Search over biaxial strain in the (100) plane for the mean nearest-neighbour distance of ZnAg2O2 (P2_1/c)

Sought: the biaxial strain in the (100) plane that gives ZnAg2O2 (P2_1/c) a mean nearest-neighbour distance of 2.074 Å ± 0.001 Å. Method: PET-OMat-S. Program: UPET 0.3.1. Calculations are available only at -2, -1, 0, +1 and +2 %.

Run 1: 0 %, result 2.061 Å. The result is too low. The next setting, +1 %, was taken on the side indicated by the fact that stretching a crystal usually moves its atoms apart. It gave 2.067 Å. By a linear estimate from the two latest runs, the target lies at about +2.2 %. The run is made at +2 %, the nearest possible setting, and gives 2.074 Å. This is within the tolerance of the target, and the search ends.

Complete list of runs, in order of execution:

| strain (%) | mean nearest-neighbour distance (Å) |
|---|---|
| 0 | 2.061 |
| 1 | 2.067 |
| 2 | 2.074 |